# Setting the pressure to get the target Fermi velocity for NiSi2 (fluorite)

I wanted to find the pressure at which NiSi2 (fluorite) has a Fermi velocity of 6.590 ×10⁵ m/s (tolerance 0.030 ×10⁵ m/s), so I ran Quantum ESPRESSO with PBEsol at several settings. I can't choose the setting freely. The runs can be done at 0, 4, 8, 12 and 16 GPa and at no other values.

I began with 16 GPa, which gave 6.057 ×10⁵ m/s. The value from my first run was too low, and that run had used the last setting available in that direction. That left one side only, so I tried 8 GPa and got 6.279 ×10⁵ m/s. From a linear estimate based on the last two results, the target should lie near -3.2 GPa. I ran the closest available setting, 0 GPa, and got 6.610 ×10⁵ m/s. Close enough to the target, so I stopped here.